Which of 10 crystals that contain germanium reaches a maximum zone-centre phonon frequency without LO shift of 471.1 cm⁻¹, within 20.0 cm⁻¹? We answer this with optB88-vdW in VASP, calculating one candidate at a time. We already know the mean atomic mass of every candidate, as the following table shows.

| candidate | structure | mean atomic mass (u) |
|---|---|---|
| Si3Ge | P-6m2 | 39 |
| CoGe2 | fluorite | 68 |
| Si2Ge3Sn | Imm2 | 65 |
| WSiGe | I4mm | 95 |
| GeCO4 | I-4 | 25 |
| GeSn | zinc blende | 96 |
| Ru4Si3Ge | R3 | 70 |
| GePbC2 | P-4m2 | 76 |
| NbGe2 | I4/mmm | 79 |
| SiGe | wurtzite | 50 |

The search draws on a trend from earlier results: crystals that contain germanium with a higher mean atomic mass mostly have a lower maximum zone-centre phonon frequency without LO shift.

The search begins with Ru4Si3Ge, which gives 422.3 cm⁻¹. Since the value is too low, we move to a lower mean atomic mass and calculate Si2Ge3Sn (65 u), which yields 381.1 cm⁻¹. Against the rule of thumb, Si2Ge3Sn lands further from the target. The mean atomic mass alone does not decide the outcome. To raise the value, the next candidate is Si3Ge, with a lower mean atomic mass of 39 u. It gives 480.6 cm⁻¹. That matches the target of 471.1 cm⁻¹ within the tolerance, and the search ends after three runs.